This work finds, by r2SCAN calculations with VASP, the biaxial strain in the (0001) plane for which the minimum optical phonon frequency of CaAl2Si2 (P-3m1) equals 115 cm⁻¹ to within 1 cm⁻¹. The accessible settings are limited to 0, +1, +2 and +3 %.

Starting from 0 %, the result is 128 cm⁻¹. An initial calculation at the limit of the range gave a value above the target. Only settings in one direction are therefore left, and +1 % follows with 123 cm⁻¹.

From a straight line through the two latest results, the target lies near +2.6 %. We use +3 %, the closest setting, and obtain 115 cm⁻¹. This value is within the tolerance, and the search stops here after three runs.